**Setting the density of Co2NiPd (P2_1/m) by biaxial strain in the (100) plane**

For Co2NiPd (P2_1/m), the biaxial strain in the (100) plane is varied until the density equals 9.922 g/cm³ within 0.020 g/cm³. Each run is a PBEsol calculation in VASP 6.6.1. Runs are available only at the following settings: -1, 0, +1 and +2 %.

Run 1 at 0 %: 10.171 g/cm³. Status: too high. Because stretching a crystal usually lowers its density, the search moves to +1 %, which yields 10.043 g/cm³. By a linear estimate, the target lies at about +1.9 %. Running at the nearest available setting, +2 %, gives 9.912 g/cm³. The target of 9.922 g/cm³ is met within tolerance, and the search stops here.